At which pressure does the minimum direct gap of GeC (wurtzite) come to 2.962 eV? We accept results within 0.008 eV. The calculations use PBEsol in VASP 6.6.1. Only the following settings are possible for the runs: 0, 1.5, 3 and 4.5 GPa.

The first run is at 0 GPa. It gives 2.905 eV.

The search started at one end of the range, and the result was too low. That leaves only the settings on one side. I chose 1.5 GPa for the next run. The result was 2.961 eV.

This result is within the tolerance. The search took two runs in total.